**The Fermi velocity of FeNi2Pt (P-6m2) as a function of strain along [1-100] under uniaxial stress**

For FeNi2Pt (P-6m2), we seek the strain along [1-100] under uniaxial stress that brings the Fermi velocity to 3.02 ×10⁵ m/s, allowing a deviation of 0.01 ×10⁵ m/s. The values come from Quantum ESPRESSO calculations with PBE. Calculations are available at -2.4, -1.2, 0, +1.2 and +2.4 % and at no other settings.

At 0 %, the starting point, the result is 2.96 ×10⁵ m/s. With only one value, and that one below the target, the direction of the next step is not yet known. A run at +2.4 % is therefore added, giving 2.82 ×10⁵ m/s. Drawing a straight line through the two latest points, one expects the target at roughly −1.0 %. At −1.2 %, the nearest setting available, the calculation gives 3.02 ×10⁵ m/s. Here the result agrees with the target of 3.02 ×10⁵ m/s to within the tolerance, and the search closes after three runs.